I tried to determine the biaxial strain in the (001) plane at which FeS (P4/nmm) reaches a volume per atom of 15.047 Å³, allowing a deviation of 0.007 Å³. All runs were done with LDA in SIESTA 5.4.2. I could only run the calculations at -0.8, 0, +0.8 and +1.6 %.

I started at 0 % and got 14.984 Å³. The value so far was too low. Since stretching a crystal usually gives it more volume, I moved to +1.6 %, which gave 15.044 Å³. That is close enough to the target of 15.047 Å³, and the search ended after two runs.